The question addressed here is at which biaxial strain in the (001) plane the volume per atom of TiTaAl6 (Cmmm) comes to 15.36 Å³ within 0.04 Å³. Calculations with PET-MAD-S 1.6 in UPET 0.3.1 provide the answer. Calculations are available only at the settings -3, -2, -1 and 0 %.

The search begins at 0 %, where the result is 15.60 Å³.
Physical reasoning fixes the next step. The present value is too high, and stretching a crystal usually gives it more volume, so the search continues with −1 %, giving 15.33 Å³.
With the result inside the tolerance, the search is complete after two runs.
The runs, interpolated, indicate that 15.36 Å³ is met exactly at about −0.89 %.